At which strain along [11-20] under uniaxial stress does the density of GaInSb2 (R3m) come to 5.359 g/cm³, within 0.005 g/cm³? We answer this with PET-OMat-S calculations in UPET 0.3.1. Runs are available at -2, -1, 0, +1 and +2 % and at no other setting.

At 0 %, the first calculation yields 5.334 g/cm³.

It is known that stretching a crystal usually lowers its density. As the present result is too low, the search continues with -2 % and finds 5.384 g/cm³.

The last two runs define a straight line that hits the target at about -1.0 %. We calculate at the nearest available setting, -1 %, which gives 5.359 g/cm³.

That meets the target of 5.359 g/cm³ within the tolerance, and the search stops after three runs.